### Target bulk modulus: a search among crystals that contain oxygen

Goal: find among 12 crystals that contain oxygen one with a bulk modulus of 135 GPa within 5 GPa. Candidates are calculated one after another using PBEsol in the unnamed code.

Earlier calculations give the volume per atom for every candidate. These values are listed here.

| candidate | structure | volume per atom (Å³) |
|---|---|---|
| V4C3O | Cmmm | 8.8 |
| TaAgO3 | R-3c | 12.0 |
| YNbO4 | C2/c | 12.1 |
| Be4Se3O | P-43m | 13.9 |
| SrTi2GeO6 | P4/mmm | 11.5 |
| Li2MnO2 | Immm | 9.6 |
| Ba3ZrPb2O9 | P-3m1 | 15.3 |
| Ba3In2Cl2O5 | I4/mmm | 18.5 |
| Li3Ag5O4 | C2/m | 14.3 |
| BaSrGe2O6 | Fm-3m | 11.5 |
| BaWO4 | I4_1/a | 16.4 |
| SnO2 | Pbca | 12.7 |

Guide for this search: among crystals that contain oxygen, those with a larger volume per atom mostly have a lower bulk modulus. This comes from earlier results.

1. The search starts with Ba3In2Cl2O5, which gives 73 GPa.
2. The value is too low, so the search moves to a smaller volume per atom. Ba3ZrPb2O9 has 15.3 Å³, and its result is 134 GPa.

This crystal fits. The search is complete after two runs.